Here the strain along [0001] under uniaxial stress serves as the setting to be tuned. The goal is a density of 11.365 g/cm³ for Ru3Mo2 (P3m1), within 0.006 g/cm³, as calculated with r2SCAN in VASP. Each calculation must use one of the settings -0.75, 0, +0.75 and +1.5 %. Settings outside this list are not available.

Starting at +1.5 %, the calculation returns 11.320 g/cm³. It is known that stretching a crystal usually lowers its density. With the current value too low, this fixes the side on which the next setting lies. The run at +0.75 % gave 11.364 g/cm³. The result meets the target of 11.365 g/cm³ within the tolerance. No further run is needed, and the search ends after two runs.